# Notes on biaxial strain in the plane normal to [001] and the target volume per atom of BP (zinc blende)

Goal for BP (zinc blende): find the biaxial strain in the plane normal to [001] that gives a volume per atom of 12.21 Å³, to within 0.03 Å³. Runs are done in the unnamed code at the PBE level. Calculations are limited to -0.43, 0, +0.57 and +2.36 %.

The first setting tried is 0 %, which gives 11.76 Å³. Stretching a crystal usually gives it more volume. With the value too low, that points to +0.57 % as the next setting. Result: 11.87 Å³. On a linear estimate the target lies at about +2.33 %. The closest setting that can be run is +2.36 %: 12.20 Å³. Target reached, and the search ends after three runs.

Below are the runs, in the order they were done.

```
strain (%)  volume per atom (Å³)
0                          11.76
0.57                       11.87
2.36                       12.20
```